We want to find, among 12 crystals that contain ruthenium, one whose formation energy is -0.3765 eV/atom to within 0.0800 eV/atom. Each candidate is calculated in turn with PBEsol in VASP. The mean atomic mass of each candidate is already known and is listed below.

| candidate | mean atomic mass (u) |
|---|---|
| Co6Ni5Ru3 (P3m1) | 67.88 |
| La2GaRuO6 (I4/m) | 54.46 |
| BaEuAl6Ru4 (P6/mmm) | 71.29 |
| CoRu5 (P-3m1) | 94.05 |
| CoNi2RuSi8 (P4mm) | 41.84 |
| TiNbRu2O8 (P2/m) | 39.24 |
| FeRuBiSbO6 (R3) | 58.36 |
| CoPtRu6Si8 (Pm) | 67.82 |
| Co3Ir4Ru (P2) | 130.84 |
| Zr2Nb2RuN5 (R3m) | 53.94 |
| NiPt2RuGe4 (Pm) | 105.06 |
| CoRuSi2 (P4mm) | 54.04 |

Since earlier results for crystals that contain ruthenium show that a higher mean atomic mass mostly goes with a higher formation energy, this trend serves as a guide in the search.

For CoRuSi2, the first candidate, the result is -0.5123 eV/atom. This is too low, so we turn to a crystal with a higher mean atomic mass: FeRuBiSbO6, with 58.36 u. It gives -1.1291 eV/atom. The result for FeRuBiSbO6 moved away from the target, against the rule of thumb, so the mean atomic mass is evidently not all that matters. Since the result is too low, we move to CoRu5, whose mean atomic mass of 94.05 u is higher. Its result is 0.0530 eV/atom. A straight line through the last two results puts the target at a mean atomic mass of about 81.08 u. Of the remaining candidates, BaEuAl6Ru4 comes nearest with 71.29 u, and it gives -0.3357 eV/atom. The result agrees with -0.3765 eV/atom within the tolerance, so this is the crystal that was sought.